Sought: the biaxial strain in its plane that gives GeBi2Te4 (single layer) a maximum zone-centre phonon frequency without LO shift of 176 cm⁻¹ ± 1 cm⁻¹. Method: PBEsol. Program: GPAW 26.7.0. Calculations are available only at -1, 0, +1 and +2 %.

The search begins at 0 % with a result of 181 cm⁻¹.

Above target, direction unknown. A second run at +2 % gives 170 cm⁻¹.

By a linear estimate from the two latest runs, the target lies at about +0.9 %. The run is made at +1 %, the nearest possible setting, and gives 176 cm⁻¹.

This meets the target within the tolerance. No further runs were made.